This search covers 10 films that contain zinc. The target electron affinity is 3.24 eV, with a tolerance of 0.05 eV. One candidate at a time is calculated with PBEsol+D3(BJ), using GPAW. The structures used here were not relaxed with the same method. Their relaxation had been done with r2SCAN. For each candidate, earlier calculations provide the band gap. The table collects these values.

| candidate | crystal structure | film | band gap (eV) |
|---|---|---|---|
| ZnCdSe2(11-20) | P3m1 | 8.2 Å | 1.7 |
| ZnCdSeS(010) | Pmc2_1 | 21.1 Å | 1.2 |
| Zn2TeSe(11-20) | P3m1 | 8.4 Å | 1.9 |
| MgZnO2(001) | I4_1/amd | 10.6 Å | 1.4 |
| Zn3SeS2(11-20) | P3m1 | 5.8 Å | 2.3 |
| ZnBeCdSe3(11-20) | P3m1 | 5.9 Å | 2.0 |
| MgZnSe2(10-10) | R-3m | 6.6 Å | 0.2 |
| Mg2Zn4Te3S3(010) | Cm | 18.5 Å | 1.3 |
| ZnSe(10-10) | wurtzite | 3.5 Å | 2.5 |
| ZnHgTeSe(11-20) | P3m1 | 8.6 Å | 1.1 |

For films that contain zinc, earlier results link band gap and electron affinity. When the band gap is larger, the electron affinity is mostly smaller. This guides the search.

Zn2TeSe(11-20) is the first candidate. It gives an electron affinity of 3.66 eV.

Since the result is too high, the next candidate has a larger band gap. It is ZnSe(10-10), whose band gap is 2.5 eV. The calculation gives 3.23 eV.

The value meets the target of 3.24 eV. The search ends with this crystal.